At which biaxial strain in the (001) plane does the in-plane stress of Fe7Co6Ni (P2/m) come to 1.8 GPa, to within 0.2 GPa? Calculations with PET-OMat-S in UPET are used to answer this. Calculations are available only at the following settings: -1, -0.5, +0.5 and +1 %.

The search begins at −0.5 %, where the result is −0.8 GPa.

So far the result is too low. It is known that more stretching needs more tensile stress. The search therefore moves to +1 %, which yields 1.9 GPa.

The result is within the tolerance, so no further run is needed. In total, two runs were made.